The lattice parameter c of CdCl2 (R-3m) as a function of pressure: locating the target

This part of the work searches over pressure for CdCl2 (R-3m) until its lattice parameter c matches 17.338 Å to within 0.070 Å, using PBE+D3(BJ) calculations in CP2K 2026.2. The available settings are 0, 1.5, 3 and 6 GPa, and nothing in between can be run.

At 3 GPa, the starting point, the result is 16.352 Å. Our current value is too low, and pressure usually shortens the lattice parameters. That tells us which side to search, so the next setting was 1.5 GPa, giving 16.683 Å. A linear estimate from the last two runs points to about −1.5 GPa. The nearest available setting is 0 GPa, and it gives 17.309 Å. That result falls inside the tolerance, which completes the search.